# Finding the biaxial strain in the (0001) plane that gives CaMg2Sb2 (P-3m1) a wanted band gap

For CaMg2Sb2 (P-3m1), we look for the biaxial strain in the (0001) plane that brings the band gap to 0.683 eV, within 0.020 eV. Each setting is calculated with PBEsol, using SIESTA. The available settings are 0, +1, +2 and +3 %. Runs at other values are not possible.

Run 1 is at 0 %. It gives 0.786 eV. First run: extreme setting, value too high. Only the settings on one side remain, so +1 % comes next. Result: 0.682 eV. The result falls within the tolerance. No further runs are needed.